Problem: at which pressure does the density of WMoTe4 (P-6m2) reach 8.889 g/cm³, within 0.050 g/cm³? Calculations with rev-vdW-DF2 in VASP answer this. The setting must be one of 0, 1.5, 3, 4.5 and 6 GPa, as no other runs are possible.

At 0 GPa, the first run gives 8.605 g/cm³. Here the value is too low. It is known that pressure raises the density, so 1.5 GPa is chosen next. The run gives 8.916 g/cm³. Here the result meets the target of 8.889 g/cm³ within the tolerance, and the search is finished. For exactly 8.889 g/cm³, interpolation between the runs suggests about 1.37 GPa.